**Searching crystals that contain nickel for a wanted elastic constant C33**

The aim is to find, among 12 crystals that contain nickel, one with an elastic constant C33 of 283.25 GPa, within 3.00 GPa. We calculate the elastic constant C33 for one candidate at a time with MACE-MPA-0 in MACE.

The table below lists the volume per atom of each candidate, as found in earlier calculations.

| candidate | structure | volume per atom (Å³) |
|---|---|---|
| Fe5CoNiPt | P4/mmm | 12.38 |
| FeNi2Pt | P4mm | 12.61 |
| LiNi8 | I4/mmm | 10.97 |
| MnCo2Ni2Pt3 | P4mm | 13.14 |
| FeNi3S8 | R-3 | 14.17 |
| Zr2V3Ni | R-3m | 16.07 |
| Ni2Ir3RuSi3 | P3m1 | 14.43 |
| Ni3AuSn2 | P-3m1 | 15.16 |
| Ni2TeO6 | P4_2/mnm | 10.80 |
| MnNiS2 | R-3m | 14.85 |
| FeCoNiPt | P4mm | 12.81 |
| Al2CoNi2 | I4/mmm | 11.59 |

Earlier results for crystals that contain nickel show that those with a larger volume per atom mostly have a lower elastic constant C33. This helps decide which candidate to try next.

The first candidate is Fe5CoNiPt, with an elastic constant C33 of 224.64 GPa. That is too low, so next comes a crystal with a smaller volume per atom: LiNi8, at 10.97 Å³. It gives 225.75 GPa. Too low. We move to a smaller volume per atom and try Ni2TeO6 (10.80 Å³), which gives 283.48 GPa. That matches the target of 283.25 GPa, so the search ends here.